Tuning the volume per atom of BAs (wurtzite) through the share of B replaced by Ga

The target for BAs (wurtzite) is a volume per atom of 16.90 Å³, within 0.50 Å³. The setting to find is the share of B replaced by Ga, and MACE-MPA-0 calculations in MACE are used for it. Calculations can be done at 0, 33.3, 66.7, 83.3 and 100 % and at no other setting.

A first run at 66.7 % comes out at 20.14 Å³. The value is above the target. To see which way the setting acts, we try 0 % and get 14.06 Å³. A linear estimate from the last two points puts the target near 31 %. We run the closest available setting, 33.3 %, and get 16.57 Å³. Close enough to the target of 16.90 Å³. The search ends after three runs.